We have 14 crystals that contain aluminium and want one whose minimum direct gap is 3.0 eV, plus or minus 0.1 eV. One candidate at a time, we calculate it with r2SCAN+SOC in the unnamed plane-wave code.

What we already know for every candidate is the mean atomic mass, listed here.

| candidate | mean atomic mass (u) |
|---|---|
| Al3Ga5N8 (P3m1) | 33.85 |
| Al2InAs2P (P3m1) | 58.27 |
| ScAl3N4 (P-43m) | 22.74 |
| Al3Ga2InN6 (P3m1) | 34.94 |
| Al4SbAsP2 (R3m) | 45.82 |
| Al5InP6 (C222) | 36.30 |
| AlAgTe2 (I-42d) | 97.51 |
| TiAl2Ru (F-43m) | 50.73 |
| AlN (wurtzite) | 20.49 |
| Al3SbAsP (P3m1) | 51.43 |
| ScAl2BN4 (P3m1) | 20.72 |
| Al5InAs6 (C222) | 58.27 |
| Ga3AlN4 (P3m1) | 36.52 |
| Al3AgAs2Se2 (P-4m2) | 62.08 |

For crystals that contain aluminium, the mean atomic mass and the minimum direct gap have mostly moved in opposite directions in earlier results: a higher mean atomic mass, a smaller minimum direct gap. That tells us where to look next. For the first run we take ScAl3N4 and get 4.2 eV. Too high. We go to a higher mean atomic mass and take Al4SbAsP2, whose mean atomic mass is 45.82 u. That gives 1.0 eV. A straight line through the last two results puts the target at a mean atomic mass of about 31.39 u. Of the crystals left, Al3Ga5N8 comes nearest with 33.85 u, and it gives 3.0 eV. So this crystal is the match, and the search ends after three runs.